**Finding the strain along [001] under uniaxial stress that gives Sr2HfTiO6 (Fm-3m) a chosen density**

At which strain along [001] under uniaxial stress does the density of Sr2HfTiO6 (Fm-3m) reach 6.36 g/cm³, within 0.01 g/cm³? We answer this with calculations using PBE in GPAW 26.7.0. Runs can be done at -3.6, -2.4, -1.2 and 0 %, and at no other setting.

Starting at -1.2 %, the calculation gives 6.27 g/cm³. At this point the result is too low. It is known that stretching a crystal usually lowers its density. Applying this, the next setting is -2.4 %, and the run gives 6.32 g/cm³. A straight line through the last two runs reaches the target at about -3.4 %. The nearest available setting is -3.6 %, and it gives 6.36 g/cm³. No further runs are needed, because this value is within the tolerance. In total, the search took three runs.